Among 10 crystals that contain magnesium, we search for one with a longitudinal speed of sound of 4.7 km/s within 0.1 km/s, calculating each candidate separately with PET-MAD-S 1.6 in UPET. The table gives the known mean atomic mass of the candidates.

<table>
<tr><th>candidate</th><th>mean atomic mass (u)</th></tr>
<tr><td>BaMgBr2F2 (Cm)</td><td>60</td></tr>
<tr><td>MgCu3Se2S2 (P3m1)</td><td>55</td></tr>
<tr><td>La4Mg3InAg8 (Pm-3m)</td><td>100</td></tr>
<tr><td>Mg2AuN (R3m)</td><td>65</td></tr>
<tr><td>MgGeN2 (R3m)</td><td>31</td></tr>
<tr><td>Mg5Al2 (C2/m)</td><td>25</td></tr>
<tr><td>Mg4HfN4 (P-43m)</td><td>37</td></tr>
<tr><td>MgSiSbAs (I2_12_12_1)</td><td>62</td></tr>
<tr><td>K2MgF4 (I4/mmm)</td><td>25</td></tr>
<tr><td>Li4Mg8Ga3Ag (Pm-3m)</td><td>34</td></tr>
</table>

For crystals that contain magnesium, a higher mean atomic mass mostly goes with a lower longitudinal speed of sound, as earlier results show. We use this to choose. To start, we take Li4Mg8Ga3Ag, which gives 5.3 km/s. To bring the result down, the search picks a crystal with a higher mean atomic mass: MgCu3Se2S2 (55 u). It gives 4.6 km/s. That result matches the target of 4.7 km/s, and the search stops after two runs.